Dependence of the band gap of Ga2O3 (R-3c) on biaxial strain in the (10-10) plane

Calculations with HISS in the unnamed plane-wave code were used to establish at which biaxial strain in the (10-10) plane the band gap of Ga2O3 (R-3c) comes to 6.063 eV, with a tolerance of 0.020 eV. The crystal structures used here had previously been relaxed with r2SCAN. Runs can be carried out at -3.6, -2.4, -1.2 and 0 % and at no other settings.

The first run, at 0 %, gave 5.794 eV. The first run was made at the extreme end of the available settings, and its result was too low. Only settings on one side therefore remain, and -1.2 % was taken next. It gave 5.943 eV.

A straight line through the last two runs reaches the target at about -2.2 %. The nearest available setting, -2.4 %, gave 6.049 eV. At -2.4 %, the result of 6.049 eV satisfies the target of 6.063 eV. In total, three runs were needed.